Selecting from single layers by ionisation energy

Target: an ionisation energy of 7.19 eV, within 0.09 eV, among 14 single layers. Candidates are run one by one with PBE+D3 in SIESTA. Candidates and their band gap, known from earlier calculations:

```
candidate  band gap (eV)
Sb2Te3               0.8
Sb2Se3               0.8
MgBr2                5.1
LaBiS2O              0.9
Sb2S3                0.8
SnO                  2.4
ZnGa2Se4             0.5
AlB3N4               4.4
BiBr3                3.0
MgCdI4               2.4
BP                   0.9
BaSnF4               4.4
AlBN2                3.9
MgCl2                6.3
```

The choice is guided by earlier results for single layers: where the band gap is larger, the ionisation energy is mostly higher as well.

BaSnF4 is run first and yields 5.44 eV. Below the target. A larger band gap is tried with MgCl2 (6.3 eV), which gives 8.29 eV. On a straight line through the last two points, the target lies near a band gap of 5.6 eV. MgBr2 (5.1 eV) is nearest and yields 7.21 eV. That matches the target of 7.19 eV, so this is the crystal sought. The search ends after three runs.